Goal: find the shear strain between [001] and [110] at which the mean nearest-neighbour distance of C (diamond) reaches 1.523 Å, within 0.001 Å. Calculated with GFN1-xTB in tblite. We can compute at 0, +1.12, +2.25 and +3.38 % and at no other settings.

First run at 0 %: 1.535 Å. The value from the first run was too high. That run was already at an end of the available settings. So the search moves to the one side left. Next is +1.12 %, with 1.529 Å.

A line through the last two points hits the target near +2.2 %. Closest option is +2.25 %. Got 1.523 Å. That is within the tolerance. We stop here.